# On the biaxial strain in the (100) plane required for a given band gap of KNbO3 (Amm2)

The question considered here is which biaxial strain in the (100) plane gives KNbO3 (Amm2) a band gap of 1.780 eV, to within 0.020 eV. It is answered with PBEsol calculations carried out in VASP 6.6.1. The set of settings at which calculations were possible is limited to -1, 0, +1 and +2 %.

The search begins at 0 %, where the value obtained is 1.917 eV.

This value is too high. Since a single run does not indicate in which direction to proceed, a second calculation is made at +1 %, which yields 2.063 eV.

On a linear estimate from the last two points, the target should be reached at roughly -0.9 %. At -1 %, the nearest setting available, the calculation gives 1.781 eV.

With this result inside the tolerance, the search is complete after three runs.